Using PET-OMat-S in UPET, we calculate the density of 9 crystals of space group Cmmm that contain sulfur one after another until one reaches 5.206 g/cm³ within 0.100 g/cm³.

The table collects the mean atomic mass of the candidates, which we know before starting.

| candidate | mean atomic mass (u) |
|---|---|
| Pb4SeS3 | 125.5 |
| Mg4TeSeS2 | 46.0 |
| MoS2O9 | 25.3 |
| Rb2Pt3Se2S2 | 108.7 |
| ZrMoS4 | 52.6 |
| NbVS4 | 45.3 |
| TiRuS4 | 46.2 |
| Ge4SeS3 | 58.2 |
| Sn4SeS3 | 81.2 |

In earlier results for crystals of space group Cmmm that contain sulfur, the density is mostly higher where the mean atomic mass is higher. This guides which candidate we examine next. A first calculation for NbVS4 gives 3.897 g/cm³. Since the result is too low, the next candidate has a higher mean atomic mass. For Sn4SeS3 (81.2 u), we obtain 5.254 g/cm³. The result identifies this crystal as the one sought.